Using SevenNet with SevenNet-0, we search for the share of Ge replaced by Si giving Ge3N4 (Fd-3m) a density of 6.010 g/cm³, within 0.100 g/cm³. We can run at 0, 16.7, 50, 83.3 and 100 % only.

A first run at 50 % returns 5.264 g/cm³. Too low so far. To find the right direction, a second run at 0 % is made, giving 6.325 g/cm³.

Linearly, the last two runs point to about 15 %. Running at 16.7 %, the nearest available, yields 5.997 g/cm³. That is close enough to the target of 6.010 g/cm³, and the search stops here.